## A target estimated Vickers hardness among crystals that contain indium

Among 12 crystals that contain indium, which has an estimated Vickers hardness of 4.49 GPa? We accept a deviation of 0.09 GPa. The estimated Vickers hardness comes from PET-OMAD-S+D3(BJ) calculations in UPET, one candidate at a time. The table below shows the mean nearest-neighbour distance of each candidate, as found in earlier calculations.

| candidate | mean nearest-neighbour distance (Å) |
|---|---|
| Al3GaIn2As3P3 (Cm) | 2.39 |
| In5SbAs2P2 (I-4m2) | 2.59 |
| Ga4InP5 (I-4m2) | 2.36 |
| AlGaInP3 (P3m1) | 2.37 |
| AlIn2Sb3 (C222_1) | 2.69 |
| AlGaInP3 (Cm) | 2.37 |
| Al2InSbAs2 (I-4m2) | 2.52 |
| GaInSb2 (P-4m2) | 2.67 |
| Al2GaIn2As5 (R3m) | 2.48 |
| In6SbAs2P3 (P31m) | 2.56 |
| Al2In4B2Sb3As5 (P1) | 2.35 |
| In3SbAsP (Imm2) | 2.61 |

For crystals that contain indium, earlier results show that a larger mean nearest-neighbour distance mostly goes with a lower estimated Vickers hardness. This guides the choice. Starting with Ga4InP5, we obtain 6.16 GPa. Since the value is too high, the next candidate has a larger mean nearest-neighbour distance. That is In5SbAs2P2, with 2.59 Å. Its result is 3.70 GPa. Assuming a straight line through the last two results, the target lies at a mean nearest-neighbour distance of about 2.52 Å. We pick Al2InSbAs2, whose mean nearest-neighbour distance of 2.52 Å is closest, and get 4.34 GPa. A linear estimate from the last two points gives a mean nearest-neighbour distance of about 2.50 Å. Of those left, Al2GaIn2As5 comes nearest, with 2.48 Å. It gives 4.51 GPa. This crystal fits. No further candidate is needed.